The target is an effective electron mass of 0.295 mₑ, within 0.020 mₑ, among 9 crystals of three elements. Each candidate is calculated separately with MS2 in VASP 6.6.1.

Known values of band gap from earlier calculations:

```
candidate                  band gap (eV)
HfGeO4 (I-4m2)                       3.2
BaTiO3 (cubic perovskite)            2.1
ScInN2 (P4/mmm)                      0.6
In3I2Br (P-6m2)                      0.8
Si3Sn3N8 (Pm)                        1.6
ZnSiN2 (R3m)                         0.9
Mg2ZnN2 (P-3m1)                      0.9
ScInN2 (R3m)                         1.2
TiGeO3 (Amm2)                        1.9
```

The choice is guided by earlier results for crystals of three elements: where the band gap is larger, the effective electron mass is mostly larger as well.

Calculated first, Mg2ZnN2 gives 0.118 mₑ. That is too low, so a crystal with a larger band gap comes next: ScInN2 (R3m), with 1.2 eV. It gives 0.180 mₑ. The last two results, joined by a straight line, suggest a band gap of about 1.8 eV. Among the rest, TiGeO3 (1.9 eV) is nearest. It gives 1.057 mₑ. By a straight line through the last two points, the target lies at a band gap near 1.3 eV. The closest candidate left, Si3Sn3N8 at 1.6 eV, yields 0.293 mₑ. Being close enough to 0.295 mₑ, this crystal ends the search.